Target: formation energy equal to -0.1958 eV/atom within 0.0200 eV/atom, among 8 crystals of space group C2. Method r2SCAN+SOC, code unnamed, one candidate per run.

Mean atomic mass is available for all candidates beforehand:

| candidate | mean atomic mass (u) |
|---|---|
| ZnCu2SiSe2S2 | 55.33 |
| ZnHg2Te3 | 141.56 |
| Cu3Au2Sn | 117.21 |
| MgZnSi2Sb2As2 | 67.40 |
| Li2ZnSiSe2S2 | 41.18 |
| Cd2SiGeAs2P2 | 67.17 |
| ZnAg2SiSe2S2 | 66.41 |
| ZnAu2SiSe2S2 | 88.68 |

The choice is guided by earlier results for crystals of space group C2, where a higher mean atomic mass mostly came with a higher formation energy.

1. I started with MgZnSi2Sb2As2. Result: -0.1688 eV/atom.
2. The result is too high. ZnAg2SiSe2S2, whose mean atomic mass is 66.41 u and so lower, gives -0.5152 eV/atom.
3. Too low, so next a crystal with a higher mean atomic mass: Cd2SiGeAs2P2 (67.17 u), which gives -0.2003 eV/atom.

That is close enough to -0.1958 eV/atom to be within the tolerance, so this crystal is the one sought.